**A screen of crystals of space group Imm2 for a chosen maximum zone-centre phonon frequency without LO shift**

The question was which of 11 crystals of space group Imm2 had a maximum zone-centre phonon frequency without LO shift of 258.38 cm⁻¹, within 7.00 cm⁻¹. We calculated the maximum zone-centre phonon frequency without LO shift one candidate at a time, with SevenNet-l3i5 in SevenNet 0.13.0. Earlier calculations gave the bulk modulus of each candidate. The table lists them.

| candidate | bulk modulus (GPa) |
|---|---|
| SrCaNb2O6 | 164.16 |
| In3As2P | 50.45 |
| Zn5TeSe3S | 56.95 |
| Cd7Te2Se2S3 | 44.50 |
| AlGaInP3 | 66.98 |
| Ga5AsP4 | 69.79 |
| TiMoP2 | 165.10 |
| TaNbAsP | 189.33 |
| Zn5TeSe2S2 | 59.07 |
| TiCoNiSi6 | 136.09 |
| Zn4HgTeSe4 | 50.83 |

Earlier results for crystals of space group Imm2 showed a pattern. Those with a higher bulk modulus mostly had a higher maximum zone-centre phonon frequency without LO shift. This guided the choice.

1. SrCaNb2O6 was calculated first. The maximum zone-centre phonon frequency without LO shift was 607.83 cm⁻¹.
2. Too high. The next candidate needed a lower bulk modulus. Cd7Te2Se2S3 had 44.50 GPa and gave 261.51 cm⁻¹.

This was the crystal we were looking for. The search stopped.